Among 12 crystals of two elements, one with a maximum zone-centre phonon frequency without LO shift of 201 cm⁻¹, within 10 cm⁻¹, was sought by calculating candidates in sequence with UPET and PET-OMat-S.

For all candidates the mean atomic mass is known beforehand, as shown here.

```
candidate   structure  mean atomic mass (u)
Ta5Mo3         P4/mmm                149.07
HgTe           P3_221                164.09
ScAl3      Cu3Au type                 31.48
Ta3Ga            Cmmm                153.14
HfB2           P6/mmm                 66.70
Fe3Sn      Cu3Au type                 71.56
YAu2           I4/mmm                160.95
PdP2             C2/c                 56.12
V2S5             C2/c                 37.45
LuPd2          I4/mmm                129.27
Ir9Mo           P-6m2                182.59
FeSb           P6/mmm                 88.80
```

Earlier results for crystals of two elements show that those with a higher mean atomic mass mostly have a lower maximum zone-centre phonon frequency without LO shift, and I used this to guide the choice.

1. A first calculation for HgTe gave 170 cm⁻¹.
2. The value was too low. Ta3Ga has a lower mean atomic mass (153.14 u) and gave 207 cm⁻¹.

That places the crystal within the tolerance, and the search among the candidates ended there.